The aim is to find, among 13 crystals of space group R3m that contain phosphorus, one with a bulk modulus of 60 GPa (tolerance 3 GPa). Candidates are calculated one by one using SevenNet-0 in SevenNet 0.13.0.

The table below lists the formation energy of each candidate, taken from earlier calculations.

```
candidate    formation energy (eV/atom)
Al2In3As4P                        -0.32
ZnGeAsP                           -0.12
GaIn3Sb2P2                        -0.15
Al7Sb2P5                          -0.46
Hf2PC                             -0.56
Al2Ga5As6P                        -0.41
Li2Mg2PN                          -0.61
Al7Sb2As2P3                       -0.43
Ga7Sb2P5                          -0.30
Al2GaIn2P5                        -0.40
Al3InSb2P2                        -0.28
B2PN                              -0.33
In7Sb2P5                          -0.15
```

Earlier results for crystals of space group R3m that contain phosphorus show that those with a higher formation energy mostly have a lower bulk modulus, and this guided the choice of candidates. A first calculation for Al7Sb2P5 returns 72 GPa. As the result exceeds the target, the next candidate has a higher formation energy. Al7Sb2As2P3 (-0.43 eV/atom) yields 66 GPa. Taking the last two results as points on a straight line places the target at a formation energy near -0.40 eV/atom. With -0.40 eV/atom, Al2GaIn2P5 is the nearest remaining candidate. It gives 71 GPa. Against expectation, Al2GaIn2P5 took the result away from the target. Clearly more than formation energy is involved. The search proceeds with the remaining candidates. With the result too high, the next choice is B2PN, which has a higher formation energy (-0.33 eV/atom). The calculation gives 249 GPa. B2PN did not follow the expected tendency and moved away from the target, so formation energy is only a partial guide. Further candidates follow. To bring the value down, a candidate with a higher formation energy is needed. ZnGeAsP, whose formation energy is -0.12 eV/atom, gives 58 GPa. As this is close enough to the target of 60 GPa, no further crystals were examined.